Searching crystals of space group P-43m for a target maximum zone-centre phonon frequency without LO shift

Here the question is which of 9 crystals of space group P-43m gives a maximum zone-centre phonon frequency without LO shift of 666 cm⁻¹. A deviation of 20 cm⁻¹ is allowed. The maximum zone-centre phonon frequency without LO shift is calculated candidate by candidate, using PET-OMAD-S in UPET 0.3.1.

No calculation is needed for the mean atomic mass. It is known for every candidate, as listed.

| candidate | mean atomic mass (u) |
|---|---|
| Ga4As3N | 64.71 |
| Cs4TiSe4 | 99.49 |
| In7Au4Sb | 142.78 |
| In7CuAu4 | 137.93 |
| SnC7 | 25.35 |
| Ga3InSb4 | 101.38 |
| Na2Cd3Te4 | 99.29 |
| In4BiP3 | 95.15 |
| Zn4Te3Se | 90.41 |

For crystals of space group P-43m, earlier results link two properties. When the mean atomic mass is higher, the maximum zone-centre phonon frequency without LO shift is mostly lower. The search follows this trend. First comes SnC7. Its result is 1132 cm⁻¹. Too high. The next candidate needs a higher mean atomic mass. That is In4BiP3, at 95.15 u. Its result is 289 cm⁻¹. The last two results define a straight line. That line meets the target at a mean atomic mass near 63.93 u. So Ga4As3N is next, at 64.71 u. It yields 437 cm⁻¹. In all, three runs were made. None of them gave the wanted crystal. By the rule that guided the search, its mean atomic mass should be between 25.35 u and 64.71 u. No untried candidate has a mean atomic mass in that range. The closest value, 437 cm⁻¹, was found for Ga4As3N.